# Sifting through crystals of three elements in pursuit of a given elastic constant C12

Calculations with PET-MAD-S 1.6 in UPET 0.3.1, made one candidate at a time, are used to find which of 9 crystals of three elements reaches an elastic constant C12 of 26.81 GPa, within 4.00 GPa.

Previous calculations supply the mean nearest-neighbour distance of all the candidates, gathered in the table below.

```json
[
  {"candidate": "Na6BiP", "structure": "P-6m2", "mean nearest-neighbour distance (Å)": 2.9501},
  {"candidate": "Si2Sn3C3", "structure": "P3m1", "mean nearest-neighbour distance (Å)": 2.1711},
  {"candidate": "Si6GePb", "structure": "P3m1", "mean nearest-neighbour distance (Å)": 2.4043},
  {"candidate": "Be4CdS5", "structure": "R3m", "mean nearest-neighbour distance (Å)": 2.1351},
  {"candidate": "GeSn2Pb", "structure": "P-4m2", "mean nearest-neighbour distance (Å)": 2.7530},
  {"candidate": "YInN2", "structure": "R-3m", "mean nearest-neighbour distance (Å)": 2.3745},
  {"candidate": "ZnSnO3", "structure": "R-3", "mean nearest-neighbour distance (Å)": 2.0326},
  {"candidate": "Hf4CN3", "structure": "Pm-3m", "mean nearest-neighbour distance (Å)": 2.2798},
  {"candidate": "TiNbB", "structure": "P3m1", "mean nearest-neighbour distance (Å)": 2.2285}
]
```

Previous results for crystals of three elements suggest a useful rule: where the mean nearest-neighbour distance is larger, the elastic constant C12 is mostly lower. The search makes use of this. First up is Be4CdS5: its elastic constant C12 comes out at 49.25 GPa. To bring the value down, the next choice has a larger mean nearest-neighbour distance: Hf4CN3, at 2.2798 Å, giving 95.04 GPa. The result for Hf4CN3 moved away from the target, against the rule of thumb, so the mean nearest-neighbour distance is not all that counts. The search goes on. To bring the value down, the next choice has a larger mean nearest-neighbour distance: GeSn2Pb, at 2.7530 Å, giving 24.39 GPa. With that result, the search has found its crystal, after three runs.